**Strain along [111] under uniaxial stress as a control on the volume per atom of AlAs (zinc blende)**

This section traces a search for the strain along [111] under uniaxial stress at which the volume per atom of AlAs (zinc blende) equals 23.114 Å³, within 0.020 Å³, based on PBE calculations performed in VASP 6.6.1. No settings other than -3, -2, -1 and 0 % were considered in the runs.

The first run, at 0 %, gives 23.545 Å³. The current value is too high, and the physics offers a clear guide here: stretching a crystal usually gives it more volume. Following this, the search turns to -2 %, where the value is 23.265 Å³. The last two runs, joined by a straight line, point to roughly -3.1 %. At -3 %, the closest setting available, the value is 23.128 Å³. With the result now inside the tolerance, the search ends. It required three runs in all.